### Matching a target density of states near the Fermi level among crystals that contain tungsten

Among 13 crystals that contain tungsten, which one reaches a density of states near the Fermi level of 0.67 states/eV per atom, within 0.03 states/eV per atom? Calculations with PBEsol in VASP go through them one at a time.

Here is the mean nearest-neighbour distance for each candidate, taken from earlier calculations.

\begin{tabular}{lr}
\hline
candidate & mean nearest-neighbour distance (Å) \\
\hline
Ta2NbW2C5 (R-3m) & 2.19 \\
TaAg2W (Imm2) & 2.67 \\
NbCo4Ir2W (Amm2) & 2.54 \\
Ti2PdWSi4 (Pm) & 2.43 \\
HfW4C5 (P-6m2) & 2.19 \\
CuWPb2Se6 (I4/m) & 2.58 \\
MnWO4 (Cmmm) & 1.95 \\
Co6RuW (P-6m2) & 2.46 \\
CuW (CsCl type) & 2.60 \\
VWO4 (I-4m2) & 1.93 \\
Ru3W (Cu3Au type) & 2.70 \\
WMoC (I4\_1md) & 2.07 \\
RuWCN (Pmm2) & 2.14 \\
\hline
\end{tabular}

Previous results for crystals that contain tungsten point to a simple pattern. Where the mean nearest-neighbour distance is larger, the density of states near the Fermi level is mostly higher as well, and the search follows that. First up is TaAg2W, which gives 0.96 states/eV per atom. That is too high, so a crystal with a smaller mean nearest-neighbour distance is next: Co6RuW, whose mean nearest-neighbour distance is 2.46 Å. It gives 1.10 states/eV per atom. The result for Co6RuW moved away from the target, against the rule of thumb, so mean nearest-neighbour distance is not all that counts. The search goes on. Next comes WMoC, chosen for its smaller mean nearest-neighbour distance of 2.07 Å because the last result was too high, and it yields 0.40 states/eV per atom. Below target. Next is Ta2NbW2C5, chosen for its larger mean nearest-neighbour distance (2.19 Å), and it gives 0.32 states/eV per atom. The value for Ta2NbW2C5 drifted away from the target despite its mean nearest-neighbour distance. So mean nearest-neighbour distance is not all that matters, and the search carries on. Since the value falls short, we turn to Ti2PdWSi4, with a larger mean nearest-neighbour distance of 2.43 Å. The result is 0.65 states/eV per atom. This crystal fits the target, and the search ends here.